Tuning the volume per atom of Rb3Bi (Fm-3m) by strain along [111] under uniaxial stress

Runs with PBE in the unnamed code are used to pin down the strain along [111] under uniaxial stress at which the volume per atom of Rb3Bi (Fm-3m) equals 48.311 Å³, to within 0.040 Å³. Runs can only be done at -0.75, 0, +0.75 and +1.5 %. Nothing in between is available.

A first calculation at 0 % comes out at 47.803 Å³. Because stretching a crystal usually gives it more volume, and the current value is too low, +1.5 % is the setting to try next. It gives 48.311 Å³. That is within the tolerance of the target, so the search stops here after two runs.